**Finding the pressure that gives TiO2 (P4_2/mnm) a target lattice parameter c**

The target is a lattice parameter c of 2.946 Å (within 0.001 Å) for TiO2 (P4_2/mnm). Calculations with MACE-MPA-0 in MACE 0.3.16 locate the required pressure. The accessible settings are limited to 0, 2.5, 5 and 7.5 GPa.

A first calculation at 0 GPa returns 2.967 Å. The value so far is too high. Since pressure usually shortens the lattice parameters, the next run uses 2.5 GPa and gives 2.960 Å. Following a straight line through the latest pair of runs points to roughly 7.5 GPa. The calculation at 7.5 GPa returns 2.946 Å. Agreement with the target of 2.946 Å is within the tolerance, which concludes the search after three runs.